The search covers 9 crystals that contain germanium. For each candidate, VASP 6.6.1 calculates the minimum direct gap with HSE06. The target is 3.223 eV, with a tolerance of 0.100 eV. Structure relaxation was done in a separate step with PBE.

The mean atomic mass of every candidate is already known and is listed below.

```
candidate         mean atomic mass (u)
Ge3N4 (Fd-3m)                       39
GeO2 (Pa-3)                         35
TiGeO4 (P-4m2)                      31
HfGeO4 (Cmmm)                       53
SiGeO4 (C2)                         27
Si2GeSn (P-4m2)                     62
Si2GePbN4O2 (P1)                    42
Al2SiGeO7 (Cm)                      24
Si5Ge (Imm2)                        36
```

Earlier results for crystals that contain germanium show that those with a higher mean atomic mass mostly have a smaller minimum direct gap. This guides the choice of candidates.

Candidate one is Si2GePbN4O2. It yields 2.989 eV.

Since the value is too low, the next crystal needs a lower mean atomic mass. Ge3N4 has a mean atomic mass of 39 u. Its calculated value is 3.209 eV.

This is the crystal the search was looking for. It was found after two runs.